**Selecting from crystals of space group Cmmm that contain oxygen by minimum direct gap**

The minimum direct gap should be 3.4 eV, within 0.1 eV. Candidates: 8 crystals of space group Cmmm that contain oxygen, calculated in turn with r2SCAN in VASP 6.6.1. The calculations used structures previously relaxed with PBE. Each candidate's mean atomic mass is known in advance, as follows:

```
candidate	mean atomic mass (u)
NbAlO4	30.6
Ba2Cl2O	72.3
NbInO4	45.3
SiTeO4	36.6
La2YTaO7	60.0
HfSnO4	60.2
La2LuTaO7	67.8
NbGaO4	37.8
```

In earlier results for crystals of space group Cmmm that contain oxygen, mean atomic mass and minimum direct gap mostly rise together: a higher mean atomic mass goes with a larger minimum direct gap. The next candidate is chosen on that basis.

Starting with SiTeO4: 1.2 eV.

Below target. Next is Ba2Cl2O, with a higher mean atomic mass of 72.3 u: 3.5 eV.

The result is close enough to 3.4 eV, and the search ends with this crystal.